### Screening crystals of space group C2/c for a target bulk modulus

To find which of 14 crystals of space group C2/c has a bulk modulus of 120 GPa within 8 GPa, candidates are calculated one at a time with MACE-MPA-0 in MACE.

The following values of volume per atom come from earlier calculations on the candidates.

```
candidate   volume per atom (Å³)
SrC2                       19.35
ScGaO3                     13.07
YScSi2O7                   12.67
LaNbSe4                    27.19
Zn3Sb2O8                   15.44
Co4B3                       8.28
Ga2Si2O7                   11.43
Na2Al3AgO6                 10.27
PdAs2                      20.40
MgTiO3                     12.92
LiZn2O3                     9.60
ZrSi2O6                    13.32
Ga2Ge2O7                   12.53
ZrTi2N3                    10.57
```

In earlier results for crystals of space group C2/c, volume per atom and bulk modulus have mostly moved in opposite directions, a larger volume per atom going with a lower bulk modulus. This helps decide which candidate to try. Starting with ZrTi2N3, the bulk modulus comes out at 243 GPa. Since the value is too high, the search turns to a larger volume per atom, choosing PdAs2 (20.40 Å³). It gives 81 GPa. On a straight line through the two latest results, the target corresponds to a volume per atom near 18.03 Å³. Next is SrC2, the closest of those left at 19.35 Å³. It gives 54 GPa. Contrary to the rule of thumb, SrC2 took the value further from the target. The volume per atom is evidently not the only factor, and the search goes on. Since the value is too low, the search turns to a smaller volume per atom, choosing ZrSi2O6 (13.32 Å³). It gives 89 GPa. To bring the value up, a crystal with a smaller volume per atom is chosen: Ga2Si2O7, at 11.43 Å³. It gives 114 GPa. With this result the target is met, and the search among the crystals is complete.